Calculations with PBE in VASP are used to search 15 films with (10-10) faces that contain oxygen for one with an ionisation energy of 5.99 eV, within 0.06 eV. Only one candidate is calculated at a time.

Earlier calculations provide the mean nearest-neighbour distance for every candidate, as given in the following table.

```
candidate          crystal structure                     film  mean nearest-neighbour distance (Å)
ZnO(10-10)                         –  11 Å, Zn at the surface                                 1.95
Zn4S3O(10-10)                      –   13 Å, O at the surface                                 2.20
MgZn5O6(10-10)                  P31m                    4.9 Å                                 1.92
SiO2(10-10)                      R32                    4.6 Å                                 1.62
MgCd2O3(10-10)                 P-3m1                    5.6 Å                                 2.08
MgZn3O4(10-10)                     –  11 Å, Mg at the surface                                 1.95
HfTa2O6(10-10)                 P-3m1                    6.3 Å                                 1.99
Li3Al2GaO6(10-10)               P31m                    4.6 Å                                 1.77
AlInO3(10-10)               P6_3/mmc                   11.4 Å                                 1.93
HfGeO4(10-10)                 P6_3mc                    5.2 Å                                 1.78
Zn3S2O(10-10)                      –   10 Å, O at the surface                                 2.14
MgNiO2(10-10)                   R-3m                    3.5 Å                                 1.99
Mg5ZnO6(10-10)                  P31m                   14.9 Å                                 1.96
KAlMo2O8(10-10)                P-3m1                    9.7 Å                                 1.82
MgO(10-10)                  wurtzite                    8.6 Å                                 1.93
```

For films with (10-10) faces that contain oxygen, earlier results indicate that the ionisation energy is mostly lower where the mean nearest-neighbour distance is larger. This trend is used in choosing the next candidate.

A first calculation is made for MgO(10-10), giving 5.42 eV. Since the result falls short of the target, the next candidate should have a smaller mean nearest-neighbour distance. HfGeO4(10-10) is chosen (1.78 Å), and 5.69 eV is obtained. This is too low, so a crystal with a smaller mean nearest-neighbour distance is taken next: Li3Al2GaO6(10-10), whose mean nearest-neighbour distance is 1.77 Å. It gives 6.01 eV. This crystal is therefore the one sought, and the search is ended.